# Finding the share of Se replaced by I at which MgSe (zinc blende) reaches a given lattice parameter a

At which share of Se replaced by I does the lattice parameter a of MgSe (zinc blende) reach 6.0058 Å, within 0.0060 Å? Calculations with PBEsol in VASP 6.6.1 answer this. The possible settings are 0, 3.7, 6.25 and 12.5 %, and no others.

First result: 5.9361 Å, at 0 %.

Since the first run was already at an end of the range and came out too low, all remaining settings lie on one side. 6.25 % is next and gives 5.9938 Å.

The step helped but fell short. A run further on, at 12.5 %, gives 6.0251 Å.

Between the neighbouring settings 6.25 % and 12.5 % the result passes 6.0058 Å, but neither lies within tolerance. The best available is 6.25 %, giving 5.9938 Å. A linear estimate places the target at about 8.6 %.